**The minimum optical phonon frequency of crystals of space group R3m that contain phosphorus and the closest match to a target**

Among 9 crystals of space group R3m that contain phosphorus, which one reaches a minimum optical phonon frequency of 42 cm⁻¹ within 4 cm⁻¹? LDA calculations in GPAW 26.7.0 test one candidate at a time. Each candidate's mean nearest-neighbour distance, as found in earlier calculations, appears in the table below.

| candidate | mean nearest-neighbour distance (Å) |
|---|---|
| GaTlAsP | 2.428 |
| ScGaAsP | 2.426 |
| Al2PN | 2.014 |
| Al2AsP | 2.377 |
| B2PN | 1.671 |
| AlInAsP | 2.450 |
| GaBAsP | 2.081 |
| GaBP2 | 2.061 |
| AlTlAsP | 2.466 |

For crystals of space group R3m that contain phosphorus, earlier results link a larger mean nearest-neighbour distance to a lower minimum optical phonon frequency in most cases. The choice of the next candidate follows this trend. The first candidate is GaBP2, with a minimum optical phonon frequency of 121 cm⁻¹. This is too high, so the next candidate has a larger mean nearest-neighbour distance: ScGaAsP, at 2.426 Å. It gives 43 cm⁻¹. This is the crystal that was looked for, and the search stops here.